**Searching crystals of space group P3m1 that contain arsenic for a given mean nearest-neighbour distance**

I wanted one of 11 crystals of space group P3m1 that contain arsenic with a mean nearest-neighbour distance of 2.556 Å, within 0.020 Å. The candidates were calculated one by one with PBEsol in the unnamed code.

Known mean atomic mass for all candidates:

| candidate | mean atomic mass (u) |
|---|---|
| Al3AsN2 | 30.6 |
| Al2Ga4In6As9N3 | 72.4 |
| AlGa2In3As3N3 | 64.8 |
| InSbAsN | 81.4 |
| Li3Cu3AsP | 39.7 |
| AlGa2In3As6 | 80.0 |
| AlInSbAs | 84.6 |
| AlB2AsP2 | 30.9 |
| Ga3As2P | 65.0 |
| In3SbAsP | 95.4 |
| B3Sb2As | 58.5 |

Earlier results for crystals of space group P3m1 that contain arsenic show that a higher mean atomic mass mostly goes with a larger mean nearest-neighbour distance, so that's a useful guide for picking the next candidate. The first calculation is for Al3AsN2. It gives 1.986 Å. Too low means going to a higher mean atomic mass. For In3SbAsP (mean atomic mass 95.4 u) the result is 2.622 Å. From the last two results, a linear estimate gives a mean atomic mass of about 88.7 u. Of the remaining crystals, AlInSbAs is nearest with 84.6 u. Its result is 2.558 Å. It's within the tolerance, so this is the one. Total: three runs.